Calculations with revPBE in GPAW are used to find the thickness of a film with (110) faces at which GaP (zinc blende) attains a band gap of 1.36 eV, to within 0.04 eV. The geometries used here come from an earlier relaxation with PBE. Runs can be carried out at 3.9, 7.8, 11.7 and 15.6 Å, and at no other setting.

At 3.9 Å, the initial run gives 1.99 eV. The value from the first run, made at the end of the available range, is too high. The search accordingly moves to the settings that remain on one side, beginning with 7.8 Å, which gives 1.37 eV. With the result inside the tolerance, the search is complete after two runs.